### On the pressure required for a given density of Zn2TeSe (P3m1)

The question considered here is which pressure gives Zn2TeSe (P3m1) a density of 6.126 g/cm³, to within 0.030 g/cm³. It is answered with PBEsol calculations carried out in GPAW. The set of settings at which calculations were possible is limited to 0, 2, 4, 6 and 8 GPa.

The first calculation, at 4 GPa, gives 5.953 g/cm³.

The value obtained so far is too low. Since pressure raises the density, the next run uses 8 GPa, which gives 6.250 g/cm³.

A straight line through the last two results reaches the target at about 6.3 GPa. The nearest available setting is 6 GPa, which gives 6.107 g/cm³.

The result is therefore within the tolerance, and the search concludes.